On the biaxial strain in the (0001) plane required for a given density of Cd (hcp)

This section seeks the biaxial strain in the (0001) plane that brings the density of Cd (hcp) to 8.95 g/cm³ within 0.01 g/cm³, using a series of PET-OMAD-S calculations in UPET 0.3.1. The set of settings at which calculations were possible is limited to -4.5, -3, -1.5 and 0 %.

Calculated at 0 %, the value is 8.90 g/cm³. The value obtained so far is too low. Since stretching a crystal usually lowers its density, the next run uses -3 %, which gives 9.04 g/cm³.

On a linear estimate from the last two points, the target should be reached at roughly -1.1 %. At -1.5 %, the nearest setting available, the calculation gives 8.95 g/cm³. This value meets the target of 8.95 g/cm³ within the tolerance, so no further runs are required.